## Choosing the biaxial strain in the (010) plane that gives ZrCo5RuGe6 (Cmm2) a wanted density of states near the Fermi level

Using PBE in CP2K, we look for the biaxial strain in the (010) plane that brings the density of states near the Fermi level of ZrCo5RuGe6 (Cmm2) to 0.69 states/eV per atom, within 0.01 states/eV per atom. The geometries used here come from an earlier relaxation with PBEsol. What we have to work with is a fixed set of settings, namely -3, -1.5, 0, +1.5 and +3 %.

We start at 0 %, which gives 0.75 states/eV per atom. That is too high, and from a single run we can't tell which way to move, so the second run goes at −3 %. It gives 0.69 states/eV per atom. That meets the target. At −3 % we have 0.69 states/eV per atom, and it took two runs to get there.